Among 14 crystals that contain strontium, one with a longitudinal speed of sound of 3.07 km/s, within 0.20 km/s, was sought. The longitudinal speed of sound was calculated for one candidate at a time with SIESTA at the PBEsol level. The following table lists the candidates together with their known mean atomic mass.

| candidate | structure | mean atomic mass (u) |
|---|---|---|
| SrCdO2 | P4/mmm | 58 |
| BaSrPCl | P4/mmm | 73 |
| SrSi2 | P4_132 | 48 |
| BaSrPb4 | P2/m | 176 |
| SrTiO3 | cubic perovskite | 37 |
| SrHf2PbO6 | Fm-3m | 75 |
| SrMgSi | P4/nmm | 47 |
| BaSrAsCl | P4/mmm | 84 |
| SrPbO3 | cubic perovskite | 69 |
| SrB6 | Pm-3m | 22 |
| SrCaO2 | P4/nmm | 40 |
| BaSrBiCl | P4/mmm | 117 |
| BaSrSbCl | P4/mmm | 96 |
| SrLiN | P4_2/mmc | 36 |

For crystals that contain strontium, it was found earlier that the longitudinal speed of sound is mostly lower where the mean atomic mass is higher. This trend is used in selecting candidates. A first calculation for SrLiN gave 5.44 km/s. Since the last result was too high, a candidate with a higher mean atomic mass was taken. For BaSrAsCl (84 u), 3.92 km/s was obtained. A linear estimate from the last two results indicated a mean atomic mass of about 111 u. The nearest remaining candidate, BaSrBiCl (117 u), yielded 3.17 km/s. The target of 3.07 km/s is thus met within the tolerance, and the search is concluded after three runs.